Finding the pressure that gives Cu2ZnSnS4 (I-4) a chosen minimum direct gap

This section searches for the pressure that brings the minimum direct gap of Cu2ZnSnS4 (I-4) to 0.68 eV, to within 0.02 eV, using WC calculations in SIESTA. The calculations start from structures that had been relaxed beforehand with HSE06. The choice is limited to 0, 4, 8 and 16 GPa, since these are the only settings at which runs can be made.

The search starts at 0 GPa, with a result of 0.42 eV.

The search began at the edge of the available settings, where the result came out too low. This leaves one direction open, and the run with 8 GPa gives 0.68 eV. The target, 0.68 eV, is reached within the tolerance, so the search ends.